# Biaxial strain in the (0001) plane needed for a given mean nearest-neighbour distance in TaMo3S8 (P-6m2)

This search varies the biaxial strain in the (0001) plane for TaMo3S8 (P-6m2). The target is a mean nearest-neighbour distance of 2.413 Å, give or take 0.001 Å. The calculations use PBE+D3(BJ) in the unnamed plane-wave code. The settings available for runs are -1.5, -1, -0.5 and 0 %, and no others.

At 0 %, the first run yields 2.416 Å.

The value so far is too high. We know that stretching a crystal usually moves its atoms apart. This points to -1 % as the next setting. It gives 2.409 Å.

The last two runs, joined by a straight line, hit the target near -0.43 %. The closest available setting is -0.5 %, which gives 2.413 Å.

The tolerance is met, so the search ends. It took three runs in total.